On the pressure at which Tl3AsS3 (R3m) attains a prescribed band gap

Calculations with GPAW 26.7.0, using r2SCAN, are employed to determine the pressure at which the band gap of Tl3AsS3 (R3m) equals 0.74 eV to within 0.04 eV. Calculations are, however, available only at 0, 2, 4 and 6 GPa, so the answer must be drawn from these settings alone.

At 0 GPa, the calculation yields 1.33 eV. At the extreme setting tried first, the value came out too high. This leaves only the settings on one side of it, and of these 4 GPa is the next to be tried, yielding 0.76 eV. As this is within the tolerance of the target, the search is complete, having required two runs in all.